Among 11 crystals that contain aluminium, I searched for one with a band gap of 3.812 eV, within 0.200 eV. The calculations used r2SCAN in VASP 6.6.1, one candidate per run.

This table lists the known mean atomic mass of every candidate.

| candidate | structure | mean atomic mass (u) |
|---|---|---|
| AlPtMo6 | Pm-3 | 99.72 |
| VAlFe2 | Heusler | 47.40 |
| Y2ScAlN4 | I4/mmm | 38.22 |
| ZnAlGaO4 | Imma | 32.30 |
| TiTaAl5Co | P4/mmm | 52.83 |
| AlWO4 | P2_1/c | 45.80 |
| Y3AlO6 | Cmc2_1 | 38.97 |
| Al4FeOs | Pmc2_1 | 59.00 |
| Cr2AlGe | P6_3/mmc | 50.90 |
| AlInO3 | Imma | 37.96 |
| Lu3Al4InO12 | R3 | 46.98 |

Earlier results for crystals that contain aluminium show that those with a higher mean atomic mass mostly have a smaller band gap. I used that to choose among the candidates.

The first candidate is AlPtMo6. Its band gap comes out as 0.000 eV.

This falls short. TiTaAl5Co has a lower mean atomic mass, 52.83 u, so I tried it next. It gives 0.000 eV.

That is too low. So the next candidate has a lower mean atomic mass: ZnAlGaO4, at 32.30 u. It gives 3.930 eV.

That matches the target of 3.812 eV. The search ends with this crystal, after three runs.